**Control of the pressure to set the lattice parameter a of YMg3Si2 (P6/mmm)**

The target is a lattice parameter a of 5.659 Å ± 0.003 Å for YMg3Si2 (P6/mmm). The pressure is varied and each setting is evaluated with PBEsol in GPAW. Calculations are available only at the following settings: 0, 0.5, 1 and 1.5 GPa.

At 0 GPa, the initial calculation yields 5.713 Å.

The current value is too high. Since pressure usually shortens the lattice parameters, the next run uses 0.5 GPa and gives 5.694 Å.

A linear fit to the two most recent results places the target near 1.42 GPa. At 1.5 GPa, the nearest setting available, the result is 5.660 Å.

With this result inside the tolerance, the search concludes after three runs.